The task is to find, among 10 crystals that contain selenium, one whose transverse speed of sound is 2.0 km/s within 0.1 km/s. Calculations use Stillinger-Weber in LAMMPS 22 Jul 2025, one crystal at a time. Earlier calculations give the following mean nearest-neighbour distance for the candidates.

| candidate | structure | mean nearest-neighbour distance (Å) |
|---|---|---|
| ZnCd3Se4 | Pc | 2.539 |
| Cd3HgTe2Se2 | Pmm2 | 2.697 |
| Cd2HgSeS2 | P3m1 | 2.543 |
| Cd4HgTeSe4 | Cm | 2.638 |
| Cd4Hg2Te3Se3 | P3m1 | 2.675 |
| Hg7Se2S5 | I-4m2 | 2.553 |
| Cd5Hg2Te6Se | Imm2 | 2.748 |
| Zn3CdSeS3 | R3m | 2.396 |
| Cd10Te8SeS | Pm | 2.724 |
| ZnSe | P6_3mc | 2.455 |

Earlier results show a pattern for crystals that contain selenium. Those with a larger mean nearest-neighbour distance mostly have a lower transverse speed of sound, which guides the next pick. First: Zn3CdSeS3, with a transverse speed of sound of 2.8 km/s. That is too high, so a crystal with a larger mean nearest-neighbour distance is next: Cd4HgTeSe4, at 2.638 Å. It gives 2.0 km/s. Target met: Cd4HgTeSe4 gives 2.0 km/s, after two runs.